Which of the crystals that contain magnesium has the wanted band gap?

This search covers 13 crystals that contain magnesium. The target is a band gap of 5.36 eV, within 0.20 eV. We run PBE0 in VASP for one candidate at a time. The crystal structures were relaxed beforehand with another method, PBEsol.

Below is the mean atomic mass of each candidate. These values are already known.

<table>
<tr><th>candidate</th><th>mean atomic mass (u)</th></tr>
<tr><td>MgTiO3 (R3m)</td><td>24</td></tr>
<tr><td>MgHg4Se5 (I-4m2)</td><td>122</td></tr>
<tr><td>MgSiO3 (R3c)</td><td>20</td></tr>
<tr><td>MgZnTe2 (P3m1)</td><td>86</td></tr>
<tr><td>MgTi2GeO6 (R3)</td><td>29</td></tr>
<tr><td>MgZnCd2Te4 (Cm)</td><td>103</td></tr>
<tr><td>MgCd2SeS2 (P3m1)</td><td>65</td></tr>
<tr><td>MgSc2S4 (spinel)</td><td>35</td></tr>
<tr><td>BaMgZrHfO6 (Pmmm)</td><td>53</td></tr>
<tr><td>Mg3Ti2O7 (Cmc2_1)</td><td>23</td></tr>
<tr><td>Mg3ZnSi4As8 (P1)</td><td>53</td></tr>
<tr><td>Mg4AsI5 (P-62m)</td><td>81</td></tr>
<tr><td>Mg2Si (antifluorite)</td><td>26</td></tr>
</table>

Earlier results for crystals that contain magnesium show a pattern. Those with a higher mean atomic mass mostly have a smaller band gap. This guides our choice.

The first candidate is MgZnTe2. The calculation gives 2.93 eV. This is too low. So we pick a crystal with a lower mean atomic mass: BaMgZrHfO6, with 53 u. It gives 4.08 eV. This falls short. We try MgTi2GeO6, with a lower mean atomic mass of 29 u. It gives 3.29 eV. The result for MgTi2GeO6 moved away from the target. This goes against the rule of thumb. So the mean atomic mass is not all that counts. We continue the search. Since the result is too low, we move to Mg3Ti2O7, whose mean atomic mass of 23 u is lower. Its result is 5.26 eV. So this crystal is the one we wanted. We stop.